How we set the band gap of ScAlN2 (P3m1) by changing the pressure

What we set out to find was the pressure that brought the band gap of ScAlN2 (P3m1) to 4.26 eV within 0.01 eV, using mBJ calculations in VASP. All the crystal structures had been relaxed beforehand with PBE, and those were the structures the calculations used. Only the settings 0, 3, 6 and 9 GPa are admissible for the calculations.

Our first try was at 3 GPa, which came out at 4.19 eV. That was too low, and from one run we could not tell which way to move, so we ran a second one at 6 GPa. It gave 4.23 eV. From the last two runs, a linear estimate gave about 8.2 GPa. We could not run exactly there, so we took 9 GPa and got 4.26 eV. That landed within the tolerance, which ended the search.